The question is what biaxial strain in the (0001) plane brings the volume per atom of Si5Ge2C3 (R3m) to 13.98 Å³, give or take 0.03 Å³. It is settled by PET-OMAD-S calculations in UPET. No setting other than 0, +1, +2 and +3 % can be run.

First run at 0 %: the result is 13.81 Å³.

So far the result is too low. It is known that stretching a crystal usually gives it more volume. The search therefore moves to +2 %, which gives 14.17 Å³.

A straight line through the last two runs reaches the target at about +0.9 %. The nearest available setting, +1 %, gives 13.98 Å³.

That meets the target of 13.98 Å³ within the tolerance, so no further runs are needed.

Table of runs, in order of calculation.

| strain (%) | volume per atom (Å³) |
|---|---|
| 0 | 13.81 |
| 2 | 14.17 |
| 1 | 13.98 |